A target maximum zone-centre phonon frequency without LO shift among crystals that contain nickel

Which of 10 crystals that contain nickel has a maximum zone-centre phonon frequency without LO shift of 186.58 cm⁻¹, within 6.00 cm⁻¹? We calculate the maximum zone-centre phonon frequency without LO shift for one candidate at a time with MACE-MPA-0 in MACE.

From earlier calculations, the volume per atom of each candidate is already known, and the table below lists these values.

```
candidate    structure  volume per atom (Å³)
Fe2Ni2PdPt3       Pmmm                  13.7
NiCu2Ru         I4/mmm                  12.3
Ni3PdSi4            Pm                  12.8
FeNi2Pt           Cmmm                  12.7
NbNiWMo          F-43m                  15.2
CoNiSn2          P-3m1                  17.4
Ni2SiGe           Pmm2                  12.4
MnNi4Pd2Pt        Pmmm                  13.1
CoNiRu2          P-6m2                  12.5
Al4Ni3Pt          Cmmm                  12.7
```

To choose the next candidate, we rely on a trend seen in earlier results for crystals that contain nickel: a larger volume per atom mostly comes with a lower maximum zone-centre phonon frequency without LO shift.

Our first choice is Ni2SiGe. Its maximum zone-centre phonon frequency without LO shift is 323.33 cm⁻¹. That is too high, so next comes a crystal with a larger volume per atom: NbNiWMo, whose volume per atom is 15.2 Å³. It gives 185.36 cm⁻¹. The value agrees with the target within the tolerance, and the search is complete after two runs.